Calculations with revPBE in SIESTA serve to find the pressure at which the density of states near the Fermi level of Pd2Ge (P6_3/mmc) equals 0.521 states/eV per atom within 0.004 states/eV per atom. Runs could be performed at 0, 3, 6 and 12 GPa and at no other settings.

Starting at 0 GPa, the result is 0.570 states/eV per atom. The value from the first run, made at an extreme setting, exceeds the target. With the search thus confined to one side, 3 GPa follows and gives 0.544 states/eV per atom. Drawn through the last two runs, a straight line meets the target at about 5.7 GPa. The next run is at 6 GPa, the nearest setting, and gives 0.520 states/eV per atom. The search thus ends after three runs, the target of 0.521 states/eV per atom being met within the tolerance.